The task is to pick, from 17 point defects in crystals that contain aluminium, the one whose substitution energy is 1.48 eV within 0.20 eV. We work through the candidates one by one, using r2SCAN in the unnamed code.

Earlier calculations give the distance to the site's neighbours for every candidate, as shown in the following table.

```
candidate	crystal structure	defect	mean distance to neighbours (Å)
GaAlP2	R3m	As-doped, cell of 28 atoms	2.42
Al4Ga4As3P5	Cm	C-doped, cell of 32 atoms	2.03
Ti3AlC	Pm-3m	Sn-doped, cell of 35 atoms	2.99
Sc2AlSi2	P4/mbm	Ge-doped, cell of 30 atoms	2.66
MgAlInSe4	I-4	Si-doped, cell of 56 atoms	2.29
AlGaPN	R3m	Ge-doped, cell of 28 atoms	2.49
BaAl2O4	P6_322	P-doped, cell of 42 atoms	2.30
HfAl3	I4/mmm	Mo-doped, cell of 40 atoms	2.83
TiTaAl2	P4/mmm	Zn-doped, cell of 32 atoms	2.84
Y2AlSi2	Immm	Zn-doped, cell of 35 atoms	2.53
Ta6AlSiC4	P-6m2	O-doped, cell of 48 atoms	2.31
Al2AsP	P-4m2	Ti-doped, cell of 32 atoms	2.45
Li5Al4	C2/m	Pb-doped, cell of 72 atoms	3.01
ScAlIn2N4	P2/m	Sn-doped, −1% biaxial strain in the (001) plane, cell of 32 atoms	2.21
Al2O3	Pbcn	Zn-doped, cell of 40 atoms	2.04
AlGa5As6	R3	Si-doped, cell of 24 atoms	2.41
AlRu	CsCl type	Ti-doped, cell of 32 atoms	2.71
```

Earlier results tell us something helpful about point defects in crystals that contain aluminium: those with a larger distance to the site's neighbours mostly have a lower substitution energy. We let this guide the search.

We start with Mo-doped HfAl3. The calculation gives 1.09 eV. Since the value falls short, we look for a smaller distance to the site's neighbours. Ti-doped AlRu has 2.71 Å, and its result is -0.07 eV. For Ti-doped AlRu the value went the wrong way, which the rule of thumb did not predict. This shows the distance to the site's neighbours is only part of the story, and the search continues. To bring the value up toward the target, we try Ge-doped AlGaPN, with a smaller distance to the site's neighbours of 2.49 Å. The result is 1.51 eV. This lies within the tolerance, so the search ends with this crystal.